The target is a density of 6.292 g/cm³ for ZrCdBr2O2 (P4mm), with a tolerance of 0.030 g/cm³. We vary the pressure and calculate each setting with PBE+D3(BJ) in VASP. For this question the available settings are 0, 1, 2 and 4 GPa. Intermediate values cannot be run.

We start at 2 GPa and obtain 6.053 g/cm³. The result so far is too low, and pressure raises the density. On that basis the search continues with 4 GPa, which returns 6.280 g/cm³. That is close enough to the target of 6.292 g/cm³, and the search stops after two runs.